Which of 14 crystals of space group P3m1 has a minimum direct gap of 1.23 eV, within 0.10 eV? The minimum direct gap is calculated with LAK in VASP, one candidate at a time. The table lists the known mean atomic mass of every candidate.

```json
[
  {"candidate": "RbLiSO", "mean atomic mass (u)": 35},
  {"candidate": "Al3Sb2As", "mean atomic mass (u)": 67},
  {"candidate": "YAl2N3", "mean atomic mass (u)": 31},
  {"candidate": "MgGeN2", "mean atomic mass (u)": 31},
  {"candidate": "YScAlN3", "mean atomic mass (u)": 34},
  {"candidate": "Si2PbC3", "mean atomic mass (u)": 50},
  {"candidate": "CdHg2S3", "mean atomic mass (u)": 102},
  {"candidate": "GaIn2AsP2", "mean atomic mass (u)": 73},
  {"candidate": "YAlN2", "mean atomic mass (u)": 36},
  {"candidate": "YScInN3", "mean atomic mass (u)": 48},
  {"candidate": "Al2GaB3N6", "mean atomic mass (u)": 20},
  {"candidate": "AlIn3N4", "mean atomic mass (u)": 53},
  {"candidate": "AlInAs2", "mean atomic mass (u)": 73},
  {"candidate": "In3BN4", "mean atomic mass (u)": 51}
]
```

For crystals of space group P3m1, earlier results link a higher mean atomic mass to a smaller minimum direct gap in most cases. The choice of the next candidate follows this trend.

The first candidate is Al3Sb2As, with a minimum direct gap of 0.93 eV. The value is too low. With a lower mean atomic mass of 53 u, AlIn3N4 is next and gives 0.81 eV. This goes against the rule of thumb: the value for AlIn3N4 lies further from the target. Other factors besides the mean atomic mass play a part. To raise the result, a crystal with a lower mean atomic mass is taken: YScInN3 (48 u). Its result is 2.58 eV. A linear estimate from the last two results points to a mean atomic mass of about 52 u. The closest remaining candidate is In3BN4, at 51 u, which gives 0.51 eV. To raise the result, a crystal with a lower mean atomic mass is taken: Si2PbC3 (50 u). Its result is 1.28 eV. Its result meets the target of 1.23 eV within the tolerance, and the search among the crystals ends.